### Selecting from crystals that contain magnesium by band gap

Which of 9 crystals that contain magnesium has a band gap within 0.20 eV of 4.02 eV? Candidates are calculated one by one with HSE06+D3(BJ) in VASP. The crystal structures were relaxed with PBEsol before these calculations. Known values of mean atomic mass for all candidates are listed here.

```
candidate             mean atomic mass (u)
Mg2SiO4 (spinel)                      20.1
Mg2Si (antifluorite)                  25.6
LiMgBi (P4/nmm)                       80.1
MgZnCd2O4 (Amm2)                      47.3
MgZnO2 (R-3m)                         30.4
MgTe (zinc blende)                    76.0
Mg3ZnO4 (R-3m)                        25.3
MgZn3SeS3 (Cm)                        49.4
Mg4Te3Se (P3m1)                       69.9
```

The candidates are crystals that contain magnesium. For such crystals that contain magnesium, earlier results link a higher mean atomic mass with a smaller band gap in most cases. The choice relies on this link. The first candidate is MgZnCd2O4, with a band gap of 1.91 eV. The value falls short of the target, so the search moves to a lower mean atomic mass. Mg3ZnO4, at 25.3 u, gives 5.14 eV. Fitting a straight line to the last two points gives a target mean atomic mass near 32.9 u. MgZnO2, with 30.4 u, is the nearest candidate left and gives 4.05 eV. This is within the tolerance. The search ends after three runs with this crystal.